This search looked for the pressure that brought the density of SiS2 (P3_221) to 2.622 g/cm³, within 0.010 g/cm³, using PBEsol calculations in VASP. The calculations could be set up only at the following settings: 0, 1.5, 3 and 4.5 GPa.

The search began at 1.5 GPa, which gave 2.533 g/cm³. At this point the result was too low. It is known that pressure raises the density, so the search moved to 3 GPa. This gave 2.622 g/cm³. Since this lay within the tolerance, the search was complete.